One candidate at a time, PBEsol calculations in CP2K 2026.2 are used to find which of 9 crystals of space group Pmm2 that contain oxygen reaches an effective electron mass of 0.38 mₑ, to within 0.02 mₑ. The crystal structures had been relaxed beforehand with r2SCAN.

Earlier calculations give the band gap of all candidates. They are collected in the following table.

```
candidate,band gap (eV)
LiHf2AlO6,2.2
BaSn2PbO6,0.8
BaHf2PbO6,3.6
ZrSn2Pb3O9,1.5
HfPbBi2O6,0.8
LiZr2AlO6,2.1
BaHf2SnO6,3.1
BaZr2PbO6,3.3
ZrPbBi2O6,0.9
```

Previous results show that, for crystals of space group Pmm2 that contain oxygen, the band gaps and effective electron masses mostly rise together: a larger band gap goes with a larger effective electron mass. The choice was made accordingly.

LiZr2AlO6 is calculated first: 0.54 mₑ.

Since the result is too high, ZrSn2Pb3O9 follows, its band gap being smaller at 1.5 eV. It gives 0.37 mₑ.

The crystal sought is therefore this one. No further candidates were examined.